# Biaxial strain in the (0001) plane required for a target volume per atom of Ti2Ga (P6_3/mmc)

Calculations with MACE-MPA-0 in MACE 0.3.16 determine the biaxial strain in the (0001) plane at which the volume per atom of Ti2Ga (P6_3/mmc) comes to 15.377 Å³, within 0.060 Å³. The choice of setting is restricted to -4.5, -3, -1.5 and 0 %.

The first run, at 0 %, gives 16.252 Å³. Because stretching a crystal usually gives it more volume, a value that is too high calls for a move to -3 %. That setting gives 15.550 Å³. The change went the right way but not far enough. At -4.5 %, further on, the result is 15.226 Å³. Between the neighbouring settings -4.5 % and -3 %, the results pass the target 15.377 Å³ without either coming within the tolerance. Setting -4.5 % comes closest, with 15.226 Å³. By linear interpolation the target would be reached at about -3.8 %.